Cs2NaAuCl6 (I4/mmm): pressure for a specified lattice parameter c

Goal: a lattice parameter c of 11.64 Å for Cs2NaAuCl6 (I4/mmm), within 0.07 Å, set by pressure. All runs are SevenNet-0 calculations in SevenNet 0.13.0. Calculations can be set up at 0, 1.5, 3 and 6 GPa and at no other settings.

The first run, at 0 GPa, gives 12.17 Å. Pressure usually shortens the lattice parameters. As the value is too high, 3 GPa is the next setting to try. It gives 11.31 Å. The last two runs, joined by a straight line, meet the target at roughly 1.8 GPa. The next run is at 1.5 GPa: 11.65 Å. That meets the target within the tolerance. The search stops here after three runs.